Finding a crystal with a chosen ionisation energy among films that contain arsenic

Search over 8 films that contain arsenic for an ionisation energy of 5.243 eV, within 0.020 eV. One optB86b-vdW calculation per candidate, run in VASP. Before the calculations, each structure was relaxed using PBEsol. The table lists the band gap of each candidate, taken from earlier calculations.

| candidate | crystal structure | film | band gap (eV) |
|---|---|---|---|
| Al6SbAsP4(100) | – | 8 Å, Sb at the surface | 1.19 |
| AlTlAsP(11-20) | P3m1 | 4.1 Å | 1.63 |
| Ga2AsN(11-20) | P3m1 | 7.1 Å | 0.59 |
| GaInAsN(11-20) | P3m1 | 7.5 Å | 0.55 |
| AlInAs2(11-20) | R3m | 12.5 Å | 1.03 |
| Zn7Al7As2P5S7(11-20) | – | 13 Å, As at the surface | 1.77 |
| Al6AsP4N(100) | – | 8 Å, N at the surface | 1.33 |
| LiAsSe2(110) | C2/m | 5.4 Å | 0.43 |

Among films that contain arsenic, a larger band gap has mostly gone with a higher ionisation energy in earlier results. The search uses this to pick candidates.

1. GaInAsN(11-20) is calculated first and gives 5.197 eV.
2. Too low, so a crystal with a larger band gap is next: AlInAs2(11-20) (band gap 1.03 eV). It gives 5.228 eV.

This crystal meets the target within the tolerance. The search stops here.